## Finding the share of Al replaced by In that gives Al (fcc) a specified lattice parameter a

For Al (fcc), the share of Al replaced by In is sought at which the lattice parameter a equals 4.01 Å within a tolerance of 0.03 Å. The calculations are done with PET-OMAD-S in UPET 0.3.1. Only the settings 0, 25, 75 and 100 % are available for the runs.

The initial calculation at 75 % yields 4.55 Å. As the value exceeds the target and one point gives no direction, a second calculation is carried out at 100 %. It yields 4.68 Å. The change was in the wrong direction. A run on the other side, at 25 %, yields 4.21 Å. The change was in the right direction but too small. Moving further, to 0 %, gives 4.01 Å. This result is acceptable within the tolerance, which ends the search.